Question: at which biaxial strain in its plane does the maximum zone-centre phonon frequency without LO shift of RuCl2O (single layer) reach 848 cm⁻¹, within 9 cm⁻¹? Calculations with PBE in VASP 6.6.1 are used to answer it. Runs are available only at -1, 0, +1 and +2 %.

Starting at 0 % yields 782 cm⁻¹. A second point is needed to find the direction, as the value is too low. At +2 % it is 662 cm⁻¹. Drawing a straight line through the last two results puts the target near −1.1 %. At −1 %, the nearest setting available, the result is 844 cm⁻¹. The result meets the target (848 cm⁻¹) within tolerance. Search complete.

The table below gives every run from this memo, in order of execution.

```json
[
  {"strain (%)": 0, "max. phonon at Γ, no LO shift (cm⁻¹)": 782},
  {"strain (%)": 2, "max. phonon at Γ, no LO shift (cm⁻¹)": 662},
  {"strain (%)": -1, "max. phonon at Γ, no LO shift (cm⁻¹)": 844}
]
```